At which share of As replaced by P does the density of CdSnAs2 (I-42d) reach 5.21 g/cm³, within 0.04 g/cm³? PET-OMat-S calculations in UPET 0.3.1 answer this. The entries for this crystal cover 0, 25, 50, 75 and 100 % and no other settings.

At 100 %, the starting point, the result is 4.64 g/cm³. A value below the target at the end of the range leaves only one direction open. The run with 50 % comes next and gives 5.03 g/cm³. A straight line through the last two runs reaches the target at about 27 %. The nearest available setting, 25 %, gives 5.19 g/cm³. The result lies within the tolerance, and the search stops here.